I searched for the biaxial strain in the (0001) plane at which the Fermi velocity of Ag2O (CdI2 type) is 4.04 ×10⁵ m/s, give or take 0.01 ×10⁵ m/s, using PBEsol+SOC in GPAW 26.7.0. Before these calculations, I relaxed the structures with r2SCAN. For the setting itself, the options are limited to 0, +1.5, +3 and +4.5 %.

First I tried 0 % and got 3.91 ×10⁵ m/s. After the first result came back too low at an end of the range, the search could only go one way. +1.5 % was next in line and returned 3.97 ×10⁵ m/s. Drawing a straight line through the last two results puts the target near +3.2 %, so I went to the closest setting, +3 %, and got 4.02 ×10⁵ m/s. Since the last step moved toward the target without reaching it, I continued to +4.5 % and got 4.04 ×10⁵ m/s. This lands close enough to the target of 4.04 ×10⁵ m/s, and the search ended after four runs.

For reference, here are all of these runs in a table, in the order they were done.

```
strain (%)  mean Fermi velocity (×10⁵ m/s)
0                                     3.91
1.5                                   3.97
3                                     4.02
4.5                                   4.04
```